Among 12 crystals of space group P31m, the search looks for a band gap of 1.828 eV, allowing 0.100 eV. Each candidate is calculated separately with LAK in VASP. Known values of the volume per atom, from previous calculations, for all candidates:

```
candidate     volume per atom (Å³)
Li2Al3AgTe6                  27.87
Ga3B2SbAs3N3                 15.53
Al6AsN5                      12.02
Sc6AsN5                      16.37
Mg3Cd3Se5S                   27.80
Al2Ga3InN6                   11.92
Y3Al2InN6                    15.31
AlGa2B3N6                     8.66
ScAl2In3N6                   13.90
Mg3Cd3SeS5                   25.22
ScAl2B3N6                     9.01
Al3Ga2InP6                   21.74
```

For crystals of space group P31m, earlier results link a larger volume per atom to a smaller band gap in most cases. Candidates are chosen with this in mind. Run 1: ScAl2In3N6, with a band gap of 1.941 eV. The value is too high. The candidate Y3Al2InN6 has a larger volume per atom, 15.31 Å³, and its result is 1.773 eV. This crystal is the one sought, and the search stops after two runs.